### Finding a crystal with a wanted volume per atom among crystals of space group R3m

I searched 10 crystals of space group R3m for a volume per atom of 11.97 Å³, allowing 0.40 Å³. The calculations were made with PBE in VASP, one candidate after another.

Below is the mean atomic mass of every candidate, which did not need to be calculated:

```
candidate	mean atomic mass (u)
ZnPbS2	84.17
MgCd3SeS3	67.09
Al4AsP2N	32.35
CdHg6Te5Se2	150.85
MgPbTeSe	109.52
Ge9Sn	77.24
Si3SnC4	31.38
InAg2BiSb2	130.51
Ga3In4As7	85.21
ScTi4Fe5Sn5	73.95
```

To choose the next candidate, I relied on earlier results for crystals of space group R3m: those with a higher mean atomic mass mostly show a larger volume per atom. The first candidate was Ga3In4As7, for which the volume per atom came out as 27.12 Å³. Since this exceeds the target, I turned to a crystal with a lower mean atomic mass, namely Si3SnC4 (31.38 u), and obtained 11.90 Å³. That result identifies the crystal I was looking for, and no further candidates were examined.